The target is a volume per atom of 13.91 Å³ ± 0.02 Å³ for Al5Cu3Pt2 (P4/mmm). The biaxial strain in the (001) plane is varied, and each setting is evaluated with PBE in the unnamed plane-wave code. No settings other than -1.5, -0.75, 0, +0.75 and +1.5 % are accessible in the calculations.

The first setting tested was 0 %, giving 14.02 Å³.

It is known that stretching a crystal usually gives it more volume. Because the current value is too high, -1.5 % was chosen next, and it yielded 13.86 Å³.

From a straight line through the last two points, the target is expected at approximately -1.03 %, so the nearest available setting, -0.75 %, was used next, giving 13.92 Å³.

The required value of 13.91 Å³ is reproduced within the tolerance. No further settings were tried.

The runs are summarised below in chronological order.

```
strain (%)  volume per atom (Å³)
0                          14.02
-1.5                       13.86
-0.75                      13.92
```